### In-plane stress of SiGe (wurtzite) as a function of biaxial strain in the (11-20) plane

Target: an in-plane stress of -2.154 GPa for SiGe (wurtzite), within 0.400 GPa. Setting: biaxial strain in the (11-20) plane. Method: PBEsol in GPAW 26.7.0. Runs can be done only at -2.4, -1.2, +1.2 and +2.4 %, and at no other settings.

The search opens with a run at +1.2 %. The result is 2.214 GPa. So far the result is too high, and more stretching needs more tensile stress. That points to -1.2 %, and the run there gives -2.349 GPa. That is within tolerance of the target, so the search stops here after two runs.